### Finding the biaxial strain in the (11-20) plane that gives ScAl2InN4 (P3m1) a chosen density

Using PBE in ABINIT, we vary the biaxial strain in the (11-20) plane for ScAl2InN4 (P3m1) until its density comes to 4.403 g/cm³, within 0.006 g/cm³. We can run the calculations at -2.25, -1.5, -0.75 and 0 %, and at no other settings.

At 0 %, the first result is 4.329 g/cm³.

Our value is too low. It is known that stretching a crystal usually lowers its density. Following that, we try -1.5 % and obtain 4.404 g/cm³.

That is within the tolerance, which ends the search after two runs.